The goal is to find, among 13 crystals of three elements, one with an effective hole mass of 0.373 mₑ to within 0.050 mₑ. We compute the effective hole mass candidate by candidate, using LDA in CP2K. We can write down the band gap for each candidate, since earlier calculations already give it:

| candidate | structure | band gap (eV) |
|---|---|---|
| Zn5TeSe4 | I-4m2 | 0.98 |
| Mg4Cd3O7 | Imm2 | 1.10 |
| YAgSe2 | P3m1 | 1.46 |
| Cd5Se4S | R3m | 0.39 |
| Mg3ZnTe4 | Cm | 1.64 |
| Al2InAs3 | Imm2 | 1.12 |
| GaBN2 | R3m | 2.84 |
| Mo4Se5S3 | Cm | 0.75 |
| AlGa4P5 | I-4m2 | 1.41 |
| Al4SbAs3 | P3m1 | 0.68 |
| AlBi3O6 | R3 | 2.11 |
| Al3Sb2As | Imm2 | 1.05 |
| ScAl3N4 | Cm | 3.88 |

Here is what guides the choice: among crystals of three elements, a larger band gap mostly goes with a larger effective hole mass, going by earlier results. We start with Al2InAs3, whose effective hole mass comes out as 0.180 mₑ. The result lies below the target. The next candidate therefore has a larger band gap, namely AlGa4P5 at 1.41 eV, and gives 0.227 mₑ. If the change between the last two results were linear, the target would sit at a band gap of about 2.31 eV. Among those left, AlBi3O6 is closest at 2.11 eV. It gives 1.543 mₑ. A linear estimate from the last two results suggests a band gap of roughly 1.49 eV. The nearest remaining candidate is YAgSe2, with 1.46 eV, and it gives 0.372 mₑ. So the search is over, since this crystal is the one being looked for.